This section determines the share of Nb replaced by V for which the density of states near the Fermi level of NbO2 (I4_1/amd) is 0.25 states/eV per atom within 0.02 states/eV per atom. All runs use LDA in SIESTA. Runs are available at 0, 25, 50, 75 and 100 % and at no intermediate or further settings.

Starting at 100 %, the calculated value is 0.65 states/eV per atom.

The first run used a setting at one end of the available range, and the result was too high. Only settings on one side are therefore left, and 50 % was run next. It gave 0.54 states/eV per atom.

The last step did not go far enough, although the direction was correct. The run at 25 % gives 0.30 states/eV per atom.

Since the value moved toward the target but did not reach it, the next run is at 0 %, further in the same direction. It gives 0.25 states/eV per atom.

The target is reached at 0 %, where the value is 0.25 states/eV per atom.

All runs described above are summarised in the following table in chronological order.

| share replaced (%) | DOS within 0.4 eV of the Fermi level (states/eV per atom) |
|---|---|
| 100 | 0.65 |
| 50 | 0.54 |
| 25 | 0.30 |
| 0 | 0.25 |